From 9 crystals that contain magnesium, find one with a shear modulus of 71.97 GPa, to within 2.00 GPa. Candidates are calculated singly with MACE-MPA-0 in MACE.

Earlier calculations give the following values of formation energy for the candidates.

```
candidate          formation energy (eV/atom)
MgZnHg2Se4 (Pmm2)                      -0.583
Mg3Si2GeP6 (P31m)                      -0.256
MgZn2Cd3O6 (P31m)                      -1.516
Mg2ZnAu3 (R-3m)                        -0.357
CaMgRh4O8 (F-43m)                      -1.443
Mg4ZrHfO8 (C2/m)                       -3.117
MgHfAl2O6 (R3)                         -3.203
Mg3Cd5SeS7 (P3m1)                      -0.927
Mg3Ag (Immm)                           -0.106
```

For crystals that contain magnesium, earlier results suggest that a higher formation energy mostly comes with a lower shear modulus. The candidates are picked with this in mind. First comes CaMgRh4O8. Its shear modulus is 27.10 GPa. That is too low, so a crystal with a lower formation energy comes next: MgHfAl2O6, with a formation energy of -3.203 eV/atom. It gives 93.02 GPa. The result lies above the target, so Mg4ZrHfO8, whose formation energy is higher at -3.117 eV/atom, is tried. It gives 71.00 GPa. That matches the target of 71.97 GPa, and the search stops after three runs.